The question was at which biaxial strain in the (001) plane the volume per atom of HfSnTe2S2 (Imma) reaches 28.5 Å³, within 0.1 Å³. We answered it with rev-vdW-DF2 calculations in CP2K 2026.2. Runs were only possible at -2.4, -1.2, 0, +1.2 and +2.4 %.

The first run, at 0 %, gave 28.1 Å³. Because stretching a crystal usually gives it more volume and the last result was too low, the next setting followed directly: +2.4 %. Its run gave 28.8 Å³. The last two runs, joined by a straight line, pointed to about +1.4 %. The next run was at +1.2 %, the nearest available setting, and gave 28.5 Å³. The value was within the tolerance, so we stopped after three runs.